## Crystals that contain phosphorus screened for a target effective electron mass

We search 11 crystals that contain phosphorus for one whose effective electron mass equals 2.0 mₑ within 0.1 mₑ. Each candidate requires a calculation with PBEsol, carried out in VASP 6.6.1.

For each candidate, the band gap has already been calculated. These values are collected in the following table.

| candidate | band gap (eV) |
|---|---|
| AlGa4As3P2 (Cm) | 1.16 |
| SrLiAlIn2P4 (P-42m) | 0.65 |
| Ca2SiSnP4 (I-4) | 1.17 |
| SrLa2P2Cl2 (Cc) | 1.03 |
| In6AsP5 (P-4m2) | 0.38 |
| Al4Sb2AsP (I-42m) | 0.58 |
| Ac4AsPH4Br2 (C2/m) | 1.26 |
| BPS4 (I-4) | 2.22 |
| OsP2 (Pnnm) | 0.78 |
| Al5AsP3N (Imm2) | 1.17 |
| Mg3SbP (P3m1) | 0.62 |

The choice is guided by earlier results for crystals that contain phosphorus, which show that those with a larger band gap mostly have a larger effective electron mass.

1. We begin with Mg3SbP, which gives 0.2 mₑ.
2. Too low. We move to a larger band gap and take BPS4, whose band gap is 2.22 eV. The result is 2.1 mₑ.

Since this is within the tolerance, this crystal is the one that was looked for.